Selection from crystals that contain lithium by minimum direct gap

Using VASP with PBEsol, the minimum direct gap was computed candidate by candidate to find which of 10 crystals that contain lithium comes to 4.6 eV within 0.2 eV. The formation energy of each candidate, known from earlier calculations, is listed in the following table.

```
candidate   structure  formation energy (eV/atom)
LiGaS2           R-3m                     -0.9260
LiBr        NiAs type                     -1.6672
Li2CO3           C2/c                     -1.9755
Cs2LiInCl6     P4/mmm                     -1.6501
LiSbSe2          P3m1                     -0.5290
Li7TaO6            R3                     -2.2681
Rb2LiBiCl6     P4/mmm                     -1.5522
Na2Li2SO          R3m                     -1.2180
LiCuCl2        P4/mmm                     -0.7780
Li2YTe2F         Cmmm                     -1.6600
```

Among crystals that contain lithium, a higher formation energy has mostly gone with a smaller minimum direct gap in earlier results, and the choice of candidates follows this trend. To begin, Cs2LiInCl6 is taken, giving a minimum direct gap of 1.3 eV. Since the value falls short, a candidate with a lower formation energy comes next. That is Li7TaO6 (-2.2681 eV/atom), which gives 4.7 eV. This matches 4.6 eV within the tolerance, and the search ends with this crystal.